Which of the films with (100) faces reaches the target electron affinity

Which of 11 films with (100) faces reaches an electron affinity of 4.091 eV within 0.100 eV? We answer this by calculating each candidate in turn with PBEsol in Quantum ESPRESSO 7.5.

The table below lists the band gap of every candidate from earlier calculations.

| candidate | crystal structure | film | band gap (eV) |
|---|---|---|---|
| MgFeF4(100) | Cmmm | 6.7 Å | 0.18 |
| Sr2LiReO6(100) | I4/m | 11.0 Å | 0.72 |
| CdPbS2(100) | Pmn2_1 | 3.9 Å | 1.37 |
| CdPbSe2(100) | Pmn2_1 | 4.0 Å | 1.04 |
| Mg3H2Cl4(100) | I4/mmm | 3.6 Å | 4.27 |
| BaCaH2Cl2(100) | – | 9 Å, Ca at the surface | 3.77 |
| Zn5Se4S(100) | I-4m2 | 4.0 Å | 2.42 |
| CsInSe3(100) | P2_1/c | 8.0 Å | 1.76 |
| Mg5ZnO6(100) | C2/m | 6.3 Å | 3.04 |
| TaBiTe4(100) | Pmn2_1 | 5.8 Å | 0.33 |
| ZnCd4Se3S2(100) | Imm2 | 6.2 Å | 1.65 |

The choice follows a trend in earlier results for films with (100) faces: a larger band gap usually comes with a smaller electron affinity.

Our first calculation, on MgFeF4(100), returns 5.318 eV. The result exceeds the target. We therefore pick ZnCd4Se3S2(100), whose band gap is larger at 1.65 eV, and obtain 4.091 eV. With this result the search finds its crystal and stops after two runs.